Setting the shear modulus of Pd (fcc) by variation of pressure

Target for this series: a shear modulus of 63.1 GPa for Pd (fcc), within 0.5 GPa, by adjusting the pressure. Calculations are done with PBEsol in Quantum ESPRESSO 7.5. The accessible settings are limited to 0, 2, 4, 6 and 8 GPa, and the answer is therefore confined to these values.

The series began at 0 GPa, with a result of 53.7 GPa.

Since the first run already sat at the end of the range and fell short of the target, the only settings left to test are on the opposite side. Setting 2 GPa was taken next and gave 56.1 GPa.

A linear estimate from the last two results places the target near 7.8 GPa. The run at 8 GPa, the closest setting available, gave 63.2 GPa.

With 63.2 GPa at 8 GPa, the target of 63.1 GPa is met. The search is complete after three runs.